This section locates, by rev-vdW-DF2 calculations in CP2K, the pressure for which the volume per atom of B2AsN (P-4m2) equals 9.28 Å³ within 0.02 Å³. Calculations are available only at 0, 3, 6 and 9 GPa.

The calculation at 0 GPa, the starting point, gives 9.68 Å³.
It is known that pressure lowers the volume per atom. As the result was too high, the search moved to 6 GPa and obtained 9.40 Å³.
The linear estimate from the last two runs places the target near 8.6 GPa. We run at 9 GPa, the closest available setting, and obtain 9.27 Å³.
The result meets the target of 9.28 Å³ within the tolerance, ending the search after three runs.